The search for a specified formation energy among crystals that contain selenium

Among 12 crystals that contain selenium, we seek one with a formation energy of −0.696 eV/atom (within 0.030 eV/atom). Candidates are calculated singly, with PBE in the unnamed code, until one meets this.

Earlier calculations give the volume per atom for every candidate, as set out in the following table.

<table>
<tr><th>candidate</th><th>structure</th><th>volume per atom (Å³)</th></tr>
<tr><td>Zn5Se2S3</td><td>Cm</td><td>21.5</td></tr>
<tr><td>Sn2SeS</td><td>Fd-3m</td><td>26.3</td></tr>
<tr><td>Zn5TeSe3S</td><td>Imm2</td><td>24.0</td></tr>
<tr><td>Zn3Be2Te3SeS</td><td>Pm</td><td>23.8</td></tr>
<tr><td>CdHgPb3Se5</td><td>Imm2</td><td>36.4</td></tr>
<tr><td>CaFe2Se4</td><td>I4_1/amd</td><td>22.0</td></tr>
<tr><td>Cd4SeS3</td><td>Amm2</td><td>26.9</td></tr>
<tr><td>Zn4Cd2Se3S3</td><td>Cm</td><td>23.7</td></tr>
<tr><td>Sc3BiSe2O4</td><td>Amm2</td><td>16.2</td></tr>
<tr><td>ScGaGeSe4</td><td>I-4m2</td><td>23.2</td></tr>
<tr><td>ZnSn5Se6</td><td>R3</td><td>33.0</td></tr>
<tr><td>Zr2Ge2SeO</td><td>P4mm</td><td>17.4</td></tr>
</table>

The choice is guided by earlier results for crystals that contain selenium, in which those with a larger volume per atom mostly have a higher formation energy as well.

We start with Sn2SeS. Its formation energy is −0.424 eV/atom.

As the result lies above the target, the next choice is Zn4Cd2Se3S3, with a smaller volume per atom of 23.7 Å³. It gives −0.695 eV/atom.

The result fits the target, so this is the crystal in question. In all, two runs were made.